The aim was to find the thickness of a film with (111) faces that brings the band gap of CdF2 (fluorite) to 3.137 eV, within 0.010 eV. The calculations used WC in GPAW. The calculations used structures that had previously been relaxed with r2SCAN. The accessible settings are restricted to 6.2, 9.3, 12.5 and 15.6 Å.

The starting point was 15.6 Å, which gave 3.029 eV. Starting at the limit of the range, the first run gave too low a value. The remaining settings all lie on one side of it. Of these, 9.3 Å comes next. Its run gives 3.133 eV. This lies within the tolerance of the target value. No further runs are needed.